Search over biaxial strain in the (0001) plane for a target band gap in GeSiC2 (P3m1)

At what biaxial strain in the (0001) plane does the band gap of GeSiC2 (P3m1) come to 1.59 eV, within 0.01 eV? To answer this, we carried out PBEsol calculations with Quantum ESPRESSO. Only the settings -1, 0, +1 and +2 % are accessible in these calculations.

At +1 %, the first calculation yields 1.62 eV. This is too high, and a single run does not show in which direction to move, so a second run was made at +2 %. It gives 1.63 eV. The last step went in the wrong direction, so the next run is on the other side, at −1 %. It gives 1.54 eV. Now the target is enclosed by the runs at −1 % and +1 %, and the next run is placed between them, at 0 %. It gives 1.59 eV. This is within the tolerance of the target, and the search ends here.